For ScInO3 (R3c), we seek the pressure at which the change in volume per atom comes to −2.3 % within 0.3 %, using MACE-MPA-0+D3(BJ) calculations in MACE 0.3.16. Calculations are available only at 3, 6, 9 and 12 GPa, so the answer must be chosen from these settings.

Starting at 3 GPa gives −1.7 %.
The opening run, at the outermost setting, returned a value that is too high. The remaining candidates all lie on one side of it, so 6 GPa follows, with a result of −3.3 %.
The search ends without a match. Neighbouring settings 3 GPa and 6 GPa give results on either side of −2.3 %, neither within the tolerance. Of the two, 3 GPa comes closest with −1.7 %. Interpolating linearly between them gives about 4.1 GPa for the target.